Locating a target value of ionisation energy among films that contain tin

This section describes a search among 10 films that contain tin for an ionisation energy of 5.32 eV (tolerance 0.05 eV). Candidates were calculated sequentially with PBEsol in GPAW 26.7.0 with local orbitals.

For reference, the values of band gap obtained in earlier calculations are summarised below for all candidates.

| candidate | crystal structure | film | band gap (eV) |
|---|---|---|---|
| Zn2GeSn2O8(100) | C2/m | 15.6 Å | 1.762 |
| SnTe(001) | rock salt | 9.4 Å | 0.250 |
| Ge2SnPb3Te6(110) | – | 10 Å, Ge at the surface | 0.372 |
| SnPbTe2(110) | – | 10 Å, Sn at the surface | 0.291 |
| GeSnN2(010) | Ima2 | 11.5 Å | 0.587 |
| Sn2SbBr(11-20) | P-6m2 | 4.3 Å | 0.300 |
| SiGeSn(100) | Imm2 | 6.2 Å, H-capped | 1.261 |
| SnF2(111) | fluorite | 13.4 Å | 3.327 |
| GeSn(110) | zinc blende | 8.7 Å, H-capped | 0.767 |
| Sn2PbO3(010) | P2_1/m | 7.9 Å | 0.931 |

Previous results for films that contain tin show a general tendency for the ionisation energy to be higher when the band gap is larger, and candidates were chosen with this in mind.

The first calculation, for SnTe(001), yields an ionisation energy of 4.09 eV. Being below the target, this result points to a larger band gap. SiGeSn(100), with 1.261 eV, was therefore calculated next and gives 4.50 eV. A straight line through the last two results puts the target at a band gap of about 3.283 eV. Of the remaining candidates, SnF2(111) comes closest (3.327 eV), and it gives 5.32 eV. This is the crystal sought, identified after three runs.